Matching a target mean nearest-neighbour distance of MgAg (CsCl type) through adjustment of the biaxial strain in the (110) plane

The question considered here is which biaxial strain in the (110) plane brings the mean nearest-neighbour distance of MgAg (CsCl type) to 2.836 Å, to within 0.001 Å. It is answered by calculations in the unnamed plane-wave code with PBEsol. Runs were possible at 0, +0.8, +1.6 and +2.4 % only, and the discussion below is confined to these settings.

Beginning at +1.6 %, the first run returns 2.839 Å. This value is above the target, and a single run does not reveal in which direction the setting should change. A second calculation is therefore made at 0 %, giving 2.844 Å. Drawing a straight line through the two most recent results, the target would be met at approximately +2.56 %. The calculation is therefore made at +2.4 %, the nearest available setting, and gives 2.836 Å. The value of 2.836 Å obtained at +2.4 % meets the target. The search thus concludes after three runs.

For reference, the following table lists every run in the sequence in which it was performed.

| strain (%) | mean nearest-neighbour distance (Å) |
|---|---|
| 1.6 | 2.839 |
| 0 | 2.844 |
| 2.4 | 2.836 |